One candidate at a time, calculations with r2SCAN in the unnamed plane-wave code determine the Debye temperature until one of 10 crystals of space group Pmm2 gives 196.8 K within 6.0 K. Earlier calculations give the volume per atom of each candidate, as the following table lists.

```
candidate   volume per atom (Å³)
AlCuRh2                   13.229
AlTlAsP                   24.975
AgIrW2                    15.375
CuIrWMo                   14.289
PtRuW2                    14.952
TaGaCd2As4                26.016
Nb5VCoRh                  16.029
CuIrW2                    14.360
AlInAsP                   24.184
TaMoC2                    10.907
```

In earlier results for crystals of space group Pmm2, the Debye temperature is mostly lower when the volume per atom is larger. The candidates are chosen with this in mind. Starting with TaMoC2, the search obtains 593.9 K. That is too high, so the next candidate has a larger volume per atom: TaGaCd2As4, with a volume per atom of 26.016 Å³. It gives 194.0 K. The crystal therefore fits the target, which ends the search.